Finding the biaxial strain in the (001) plane at which InSb (zinc blende) reaches a target density

The goal is a density of 5.769 g/cm³ for InSb (zinc blende), within 0.020 g/cm³, by adjusting the biaxial strain in the (001) plane. The runs below were done with PBEsol in GPAW. Only the following settings can be run: -1.5, 0, +1.5 and +3 %.

At 0 % the result is 5.732 g/cm³.

The value so far is too low. Since stretching a crystal usually lowers its density, the next setting to try is -1.5 %, which gives 5.812 g/cm³.

The search ends without a match. Settings -1.5 % and 0 % are neighbours, and their results bracket 5.769 g/cm³, yet both fall outside the tolerance. Of the two, 0 % comes closest at 5.732 g/cm³. Interpolating linearly between them puts the target at roughly -0.7 %.